# Target change in volume per atom in point defects in crystals that contain phosphorus

Which of 12 point defects in crystals that contain phosphorus has a change in volume per atom of 0.62 %, within 0.10 %? We calculate the change in volume per atom for one candidate at a time with PET-OMAD-S+D3(BJ) in UPET. For each candidate, the distance to the site's neighbours is known from earlier calculations. The table shows these values.

| candidate | crystal structure | defect | mean distance to neighbours (Å) |
|---|---|---|---|
| AlGa5As4P2 | Pmm2 | Si-doped, cell of 24 atoms | 2.32 |
| Al6Sb3As2P | P31m | 5.56% Se | 2.53 |
| AlP | zinc blende | In-doped, cell of 32 atoms | 2.50 |
| Ga3As2P | P3m1 | Sn-doped, cell of 24 atoms | 2.53 |
| Al2GaInP4 | P-4m2 | 12.5% Bi | 2.61 |
| In2AsP | P-4m2 | Se-doped, cell of 24 atoms | 2.70 |
| AlInAsP | P3m1 | Ga-doped, cell of 36 atoms | 2.43 |
| AlGaPN | P3m1 | Sn-doped, +2% biaxial strain in the (0001) plane, cell of 36 atoms | 2.13 |
| KAg2PS4 | I-42m | 25% Mg | 2.46 |
| GaIn2AsP2 | P3m1 | Zn-doped, cell of 24 atoms | 2.41 |
| GaB3P2N2 | Cm | S-doped, cell of 32 atoms | 1.89 |
| Al4SbAs2P | Pm | 12.5% Ge | 2.42 |

Among point defects in crystals that contain phosphorus, a larger distance to the site's neighbours mostly goes with a larger change in volume per atom. Earlier results show this, and the search uses it.

We start with In-doped AlP. It gives 1.27 %.

This is too high. So a crystal with a smaller distance to the site's neighbours is next: Zn-doped GaIn2AsP2, with 2.41 Å. It gives −0.33 %.

A linear estimate from the last two results gives a distance to the site's neighbours of about 2.46 Å. The closest remaining candidate is KAg2PS4 with 25% Mg, at 2.46 Å. The result is −0.08 %.

After three runs, the search stopped without a hit. The expected range for the distance to the site's neighbours is 2.46 Å to 2.50 Å. This follows from the results and the rule used to pick candidates. No untried candidate is inside this range. The best result was 1.27 %, for In-doped AlP.